Our goal was a lattice parameter c of 7.72 Å, within 0.01 Å, for Pt3Ge2 (Cmcm). The question was which share of Ge replaced by Bi gave this, and we found out by calculation with PET-OMat-S in UPET. We restricted ourselves to 0, 8.33, 12.5 and 25 %, because no calculations could be carried out at any other setting.

We began with a run at 0 %, which gave 7.67 Å. We had started at one end of the range, and the result there was already too low. Because no setting lay further out on that side, the search could only continue in the other direction. The next run used 8.33 % and returned 7.69 Å. We drew a straight line through the last two results. It crossed the target at about 20.8 %, so we ran the nearest available setting, 25 %, and got 7.99 Å. The runs at 8.33 % and 25 % bracketed the target. We picked 12.5 % between them and got 7.72 Å. That met the target: at 12.5 % the value was 7.72 Å. We needed four runs in total to reach 7.72 Å.